Target: a product of resistivity and mean free path of 18.6 ×10⁻¹⁶ Ω m², within 0.5 ×10⁻¹⁶ Ω m². Candidates: 12 crystals that contain gallium. Method: PBE in VASP 6.6.1, one candidate per run. Values of Fermi velocity for each candidate, from earlier calculations, are listed below.

```
candidate	structure	mean Fermi velocity (×10⁵ m/s)
TaGa2	P6/mmm	4.442
GaAg2Pt	F-43m	10.165
GaSbAsN	Pmm2	5.316
TiGa3	I4/mmm	5.389
LiMg2Ga	Heusler	6.894
Li2GaPt	F-43m	8.502
Ga2Ag	R-3m	11.101
Ga2Au	antifluorite	11.267
Li2GaRh	F-43m	7.647
SrGa2	P6/mmm	5.220
LiGa2Rh	Heusler	7.815
LiGa2	fluorite	11.612
```

Earlier results for crystals that contain gallium show that those with a higher Fermi velocity mostly have a smaller product of resistivity and mean free path. This guides the choice of candidates. For Ga2Ag, the first candidate, the calculated product of resistivity and mean free path is 8.4 ×10⁻¹⁶ Ω m². Too low. Moving to a lower Fermi velocity, the next run is LiMg2Ga (Fermi velocity 6.894 ×10⁵ m/s), with a result of 18.6 ×10⁻¹⁶ Ω m². This meets the target of 18.6 ×10⁻¹⁶ Ω m², so the search ends with this crystal after two runs.